Calculations with PET-OMat-S in UPET, one candidate at a time, should find which of 9 crystals of three elements has a longitudinal speed of sound of 6.5 km/s within 0.1 km/s.

The table below lists the mean atomic mass of each candidate, which is already known:

```
candidate  structure  mean atomic mass (u)
Zn2TeSe        P-4m2                    84
BaTiGa4       P6/mmm                    77
CaLaIn2       I4/mmm                   102
Sc2SiPb       Pmn2_1                    81
Zr3Hf2N5        Immm                    70
Ag2RhIr         P3m1                   128
LuMnRh2      Heusler                   109
RuBiO3           R3c                    72
Nb2Al3Ni    P6_3/mmc                    54
```

Earlier results for crystals of three elements guide the search. In these crystals, the longitudinal speed of sound is mostly lower when the mean atomic mass is higher.

Starting with RuBiO3, we find a longitudinal speed of sound of 4.7 km/s. The result lies below the target. We therefore turn to Nb2Al3Ni, whose mean atomic mass of 54 u is lower, and obtain 7.0 km/s. This is too high, so the next candidate has a higher mean atomic mass: Zr3Hf2N5, with 70 u. It gives 6.5 km/s. With this result, the search has found the crystal it needs.